The maximum atomic spin moment of 9 crystals that contain iron is computed candidate by candidate at the PBE level in VASP 6.6.1 until a value of 3.778 μB within 0.060 μB is obtained.

The density of states near the Fermi level of each candidate, as known from earlier calculations, is listed in the following table.

```
candidate	DOS within 0.2 eV of the Fermi level (states/eV per atom)
FeCo3 (P4/mmm)	1.071
MnFeAs2O6 (R3m)	0.219
Sc2FeRuO6 (R3)	0.587
MnFe (CsCl type)	1.189
FeNiGe (P6_3/mmc)	1.029
FePd3 (Pmmm)	0.784
Li3Fe (Cu3Au type)	1.320
Fe2NiPt (Pmmm)	0.644
FeRuBi2O6 (Cm)	0.535
```

In previous results for crystals that contain iron, the density of states near the Fermi level and the maximum atomic spin moment tend to move in opposite directions, so a higher density of states near the Fermi level is taken to indicate a smaller maximum atomic spin moment when candidates are selected.

Calculation of the first candidate, Li3Fe, gives 2.903 μB.

A lower density of states near the Fermi level is sought next because the value is too low, and FePd3, with a density of states near the Fermi level of 0.784 states/eV per atom, gives 3.193 μB.

The value falls short of the target, so a candidate with a lower density of states near the Fermi level is chosen. For FeRuBi2O6 (0.535 states/eV per atom), 3.743 μB is obtained.

With this value, the target of 3.778 μB is reached, and this crystal was taken as the answer after three runs.